Here the question is which of 11 crystals that contain sulfur reaches a transverse speed of sound of 1.622 km/s, give or take 0.050 km/s. The transverse speed of sound is computed for one candidate at a time, with PET-MAD-S 1.6 in UPET. The table gives the known mean atomic mass of every candidate.

```
candidate    structure  mean atomic mass (u)
Zn4HgS5          I-4m2                    62
Na2CdAu4S4        Ibam                    98
K4Se5S              Cm                    58
GeSnTeS             Cm                    88
Nb4P4Se3S           C2                    64
Zn2CdHgS4           Cm                    72
Al2Cu2TeS3          C2                    51
GeS2            P3_121                    46
ZrWS2             Pmm2                    85
Zn3CdTeSe2S       Pmm2                    78
SrZr2PbS6         Pmm2                    67
```

Among crystals that contain sulfur, a higher mean atomic mass has mostly gone with a lower transverse speed of sound in earlier results. This guides which candidate to try next. The first candidate is Zn4HgS5, and its transverse speed of sound comes out as 2.370 km/s. Since the result is above the target, the next candidate should have a higher mean atomic mass. We choose Na2CdAu4S4 (98 u), which gives 0.972 km/s. We next take Zn3CdTeSe2S, whose mean atomic mass of 78 u is closest to the linear estimate of 81 u from the last two results. It gives 2.175 km/s. A linear estimate from the last two results places the target near a mean atomic mass of 87 u. The nearest remaining candidate is GeSnTeS (88 u), which yields 1.687 km/s. After four runs, we stop the search without having found the crystal we were looking for. The rule we followed, together with the values obtained so far, places the wanted mean atomic mass between 88 u and 98 u. No candidate left on the list lies in that interval. The nearest value we obtained was 1.687 km/s, for GeSnTeS.